A crystal with a target maximum zone-centre phonon frequency without LO shift from a set of crystals that contain iron

We screen 14 crystals that contain iron for a maximum zone-centre phonon frequency without LO shift of 281.5 cm⁻¹, within 10.0 cm⁻¹, calculating one candidate after another with PET-OMat-S in UPET.

The table lists the mean nearest-neighbour distance of the candidates, taken from earlier calculations.

```
candidate	structure	mean nearest-neighbour distance (Å)
MnFe4Co3Pt2	Pm	2.4813
Sc2Fe3Ru3C2	P-4m2	2.1291
FeTeS	Pmn2_1	2.3704
YFeTe3	cubic perovskite	2.7941
Ga2Fe9Si	I4/mmm	2.4542
FeCo2Pd	P4/mmm	2.5878
FeCuSeO	P3m1	2.1151
Sr3CdFe2O6	C2/m	2.1921
NdFeS3	cubic perovskite	2.4612
Fe7Ru	P-6m2	2.4441
Fe2NiPt	I4/mmm	2.5434
Fe2NCl	P3m1	1.9837
MnFePdPt	Pmm2	2.6942
DyFeCo4	P-6m2	2.4916
```

Among crystals that contain iron, a larger mean nearest-neighbour distance has mostly gone with a lower maximum zone-centre phonon frequency without LO shift in earlier results. The search uses this as a guide.

1. The first candidate is FeTeS, with a maximum zone-centre phonon frequency without LO shift of 327.9 cm⁻¹.
2. Since the value exceeds the target, Fe7Ru follows, with a larger mean nearest-neighbour distance (2.4441 Å) and a result of 282.5 cm⁻¹.

This lies within tolerance, so this crystal is the one sought.